Selecting from crystals that contain zinc a crystal with a wanted refractive index at 589 nm with excitons

Among 10 crystals that contain zinc, we seek a refractive index at 589 nm with excitons of 1.931, within 0.020. Each trial is one G0W0+BSE calculation in VASP. The structures had been relaxed beforehand with a different method, r2SCAN. The table below lists the mean atomic mass of each candidate, known in advance.

| candidate | mean atomic mass (u) |
|---|---|
| HfZnGa2N4 (I-42m) | 54.9 |
| ZnGa2SiN4 (I-42m) | 36.1 |
| HfZnO3 (R-3) | 58.4 |
| MgZnO2 (P4/nmm) | 30.4 |
| InGaZnO4 (R3m) | 44.8 |
| MgZnO2 (P4/mmm) | 30.4 |
| CaZnC2O6 (R-3) | 22.5 |
| ZnO (rock salt) | 40.7 |
| ZnGa2GeN4 (I-42m) | 41.7 |
| ZnMoO4 (I4_1/a) | 37.6 |

Earlier results for crystals that contain zinc show mean atomic mass and refractive index at 589 nm with excitons mostly rising together: a higher mean atomic mass, a higher refractive index at 589 nm with excitons. The next candidate is chosen accordingly.

The first candidate is ZnGa2SiN4, with a refractive index at 589 nm with excitons of 2.239. The result is above the target, so we move to a lower mean atomic mass and take CaZnC2O6, at 22.5 u. Result: 1.756. The result is below the target, so we move to a higher mean atomic mass and take MgZnO2 (P4/nmm), at 30.4 u. Result: 1.913. Its value matches 1.931 within the tolerance, so this is the crystal looked for.